To find which of 11 elemental crystals has a maximum zone-centre phonon frequency without LO shift of 297.62 cm⁻¹, within 10.00 cm⁻¹, we run LDA calculations in CP2K 2026.2 on one candidate at a time.

Earlier calculations give the bulk modulus of each candidate:

<table>
<tr><th>candidate</th><th>structure</th><th>bulk modulus (GPa)</th></tr>
<tr><td>Si</td><td>diamond</td><td>96.76</td></tr>
<tr><td>Te</td><td>P3_221</td><td>39.89</td></tr>
<tr><td>Si</td><td>Cmcm</td><td>84.05</td></tr>
<tr><td>As</td><td>R-3m</td><td>64.26</td></tr>
<tr><td>Ge</td><td>P6_3/mmc</td><td>72.97</td></tr>
<tr><td>Se</td><td>P3_121</td><td>39.11</td></tr>
<tr><td>Sn</td><td>P6_3/mmc</td><td>46.03</td></tr>
<tr><td>Ge</td><td>diamond</td><td>72.72</td></tr>
<tr><td>C</td><td>R-3m</td><td>164.11</td></tr>
<tr><td>Sn</td><td>diamond</td><td>45.67</td></tr>
<tr><td>Ge</td><td>I4_1/amd</td><td>73.43</td></tr>
</table>

We can use a trend from earlier results: in elemental crystals, a higher bulk modulus usually comes with a higher maximum zone-centre phonon frequency without LO shift. The calculation for C, the first candidate, gives 1623.89 cm⁻¹. Too high. We pick a crystal with a lower bulk modulus, Sn (P6_3/mmc) (46.03 GPa), and get 198.67 cm⁻¹. Too low. We pick a crystal with a higher bulk modulus, As (64.26 GPa), and get 236.37 cm⁻¹. From the last two results, a linear estimate gives a bulk modulus of about 93.88 GPa. We take Si (diamond), the nearest remaining crystal at 96.76 GPa, and get 519.76 cm⁻¹. Fitting a straight line to the last two points suggests a bulk modulus of about 71.28 GPa. The candidate closest to that is Ge (diamond) (72.72 GPa): 295.72 cm⁻¹. So this is the crystal we wanted, found after five runs.